### The biaxial strain in the (0001) plane that brings C (P6_3/mmc) to a chosen density

This search looks for the biaxial strain in the (0001) plane that gives C (P6_3/mmc) a density of 2.24 g/cm³, within 0.01 g/cm³. Each run is a calculation with r2SCAN+rVV10 in VASP 6.6.1. The calculations could be run only at -1, -0.5, 0, +0.5 and +1 %.

We start at −1 %. The result is 2.35 g/cm³. So far the value is too high. Physics tells us that stretching a crystal usually lowers its density. That points the search toward 0 %. The run there gives 2.29 g/cm³. Following a straight line through the last two points leads to about +0.83 %. The nearest setting on offer is +1 %, and it yields 2.24 g/cm³. This result is close enough to the target of 2.24 g/cm³. The search is over after three runs.

The runs are gathered in the table that follows. Their order matches the order in which they were made.

| strain (%) | density (g/cm³) |
|---|---|
| −1 | 2.35 |
| 0 | 2.29 |
| 1 | 2.24 |